**Screening titanium vacancies by defect formation energy**

Calculations with PET-MAD-S 1.6 in UPET are run on one candidate at a time to find which of 16 titanium vacancies has a defect formation energy of 1.649 eV, within 0.100 eV. Earlier calculations supply the outward shift of the neighbours of the candidates, and the table below gathers these values.

```
candidate    crystal structure                                       defect  mean outward shift of neighbours (Å)
TiWN2                       Cm   Ti vacancy (site 1 of 2), cell of 23 atoms                                   0.1
ZrTi2Ga4                I4/mmm                 Ti vacancy, cell of 27 atoms                                  −0.1
TiPd2MoSi4              P4/mmm                 Ti vacancy, cell of 31 atoms                                  −0.1
Ti5Te4                    I4/m  Ti vacancy (12-fold site), cell of 26 atoms                                   0.0
Zr2HfTiN4                  R3m                 Ti vacancy, cell of 31 atoms                                   0.1
Ti7NbN8                   C2/m   Ti vacancy (site 2 of 4), cell of 31 atoms                                   0.1
ZrTiCN                  P4/mmm                 Ti vacancy, cell of 31 atoms                                   0.2
Ti6CN5                    C2/m   Ti vacancy (next to 6 N), cell of 23 atoms                                   0.1
TiFe                 CsCl type                 Ti vacancy, cell of 31 atoms                                   0.1
Ti6GaBSb                   P-6  Ti vacancy (14-fold site), cell of 26 atoms                                   0.1
ZrTiPTe2                     –          Ti vacancy, sheet, cell of 34 atoms                                   0.0
TiSi                      Pnma                 Ti vacancy, cell of 31 atoms                                  −0.1
Ti2NbAlC2                 P3m1   Ti vacancy (site 1 of 4), cell of 47 atoms                                   0.0
Ti3TaSi2Ge2               Pmmm   Ti vacancy (site 1 of 3), cell of 31 atoms                                  −0.1
ZrTiN2                    R-3m                 Ti vacancy, cell of 27 atoms                                   0.1
Hf2Ti5IrSi8                 Pm   Ti vacancy (site 3 of 5), cell of 31 atoms                                  −0.1
```

The choice of candidates followed a trend seen in earlier results for titanium vacancies, where a larger outward shift of the neighbours mostly comes with a higher defect formation energy. The search starts with the Ti vacancy in TiSi, whose defect formation energy comes out at 1.544 eV. The result is too low. A crystal with a larger outward shift of the neighbours is chosen next, namely the Ti vacancy in Ti5Te4, with 0.0 Å, and the calculation gives 1.582 eV. With this the search ended, since this crystal meets the target of 1.649 eV, after two runs in total.